For Nb3WO8 (P2/m), the strain along [010] under uniaxial stress is sought at which the density equals 7.10 g/cm³ to within 0.01 g/cm³. The calculations employ PET-MAD-S 1.6 and were run in UPET. Runs are possible at -3, -2, -1 and 0 % and at no other settings.

The initial run was made at 0 % and produced 7.06 g/cm³. The value obtained so far is too low. Since stretching a crystal usually lowers its density, the next run was made at -1 %, which gives 7.10 g/cm³. The result is within the tolerance, so no further runs are required.